Which pressure gives ReMo3Te4S4 (Pm) the wanted mean nearest-neighbour distance

For ReMo3Te4S4 (Pm), we vary the pressure and calculate the mean nearest-neighbour distance with rev-vdW-DF2 in CP2K until it meets 2.548 Å, within 0.001 Å. Only the settings 0, 0.5, 1 and 2 GPa are available for runs.

The first run, at 0.5 GPa, gives 2.545 Å. Because pressure usually brings the atoms closer together, a result that is too low points to 0 GPa as the next setting. That run gives 2.548 Å. The target of 2.548 Å is met within the tolerance, so no further run is needed.